Our aim is to find the pressure at which SiC (wurtzite) has a basal-plane lattice thermal conductivity at 300 K of 615 W/(m K), within 10 W/(m K). To this end we carry out a series of PET-MAD-S 1.6+D3(BJ) calculations in UPET. The calculations, however, can be carried out only at 0, 1.5, 3 and 6 GPa, so any answer has to come from among these settings.

The first run, at 0 GPa, gives 531 W/(m K). The first run was made at one end of the range of settings, and its value came out too low. Only settings on one side of it are left to try, so we turn next to 1.5 GPa, which gives 559 W/(m K).

Since the last step helped but did not reach the target, we go further, to 3 GPa, where the calculation gives 589 W/(m K). Going on in the same direction, to 6 GPa, because the last step did not go far enough, we obtain 648 W/(m K). The target of 615 W/(m K) falls between the results for 3 GPa and 6 GPa, two adjacent settings, and neither is close enough to count. We therefore report the closer one, 3 GPa, with 589 W/(m K), and note that a linear estimate puts the target at about 4.3 GPa.